Here the question is which of 11 films with (101) faces that contain platinum gives a density of states near the Fermi level of 0.804 states/eV per atom. A deviation of 0.060 states/eV per atom is allowed. The density of states near the Fermi level is calculated candidate by candidate, using PBEsol in VASP 6.6.1.

For each candidate, the mean nearest-neighbour distance has already been calculated. The values are collected below.

```
candidate,crystal structure,film,mean nearest-neighbour distance (Å)
Al4CuPt(101),P4/mmm,6.7 Å,2.4555
AuPd3Pt2(101),–,"14 Å, Au at the surface",2.7353
Ni3Pt2Mo5(101),–,"11 Å, Pt at the surface",2.5296
FePt(101),P4/mmm,17.5 Å,2.6313
Fe3Ni5Pt2(101),–,"10 Å, Pt at the surface",2.4631
PdPt(101),–,"14 Å, Pt at the surface",2.7323
CoPd3Pt2(101),–,"14 Å, Co at the surface",2.6410
Pd3Pt2Ru(101),–,"14 Å, Ru at the surface",2.6678
AlPt3(101),I4/mcm,4.5 Å,2.6204
AuPt(101),P4/mmm,6.4 Å,2.6908
Pt2Si(101),I4/mmm,9.8 Å,2.3938
```

Among films with (101) faces that contain platinum, a larger mean nearest-neighbour distance mostly goes with a higher density of states near the Fermi level. Earlier results show this. We use it to pick the next candidate. The first candidate is Al4CuPt(101). Its density of states near the Fermi level comes out at 0.335 states/eV per atom. The value is too low. The next crystal, Ni3Pt2Mo5(101), has a larger mean nearest-neighbour distance: 2.5296 Å. It gives 1.044 states/eV per atom. The result is above the target. A crystal with a smaller mean nearest-neighbour distance is needed. Fe3Ni5Pt2(101) has a mean nearest-neighbour distance of 2.4631 Å, and it gives 0.858 states/eV per atom. Fe3Ni5Pt2(101) reaches 0.858 states/eV per atom, close enough to 0.804 states/eV per atom. It took three runs to find it.